To find the pressure that brings the lattice parameter c of ZnPb3S4 (R-3m) to 40.7585 Å within 0.0300 Å, a series of PET-OMat-S calculations was run in UPET 0.3.1. Calculations are, however, available only at 0, 2, 4 and 6 GPa, so the answer must be drawn from these settings alone.

We begin at 4 GPa, which gives 40.2457 Å.

Because pressure usually shortens the lattice parameters, a value that is too low indicates which side of the range to explore. The next run, at 2 GPa, yields 40.4374 Å.

A linear estimate from the last two points places the target near -1.4 GPa, so the next run is at 0 GPa, the closest setting available. It gives 40.7527 Å.

The target of 40.7585 Å is thereby met to within the tolerance, and the search stops here.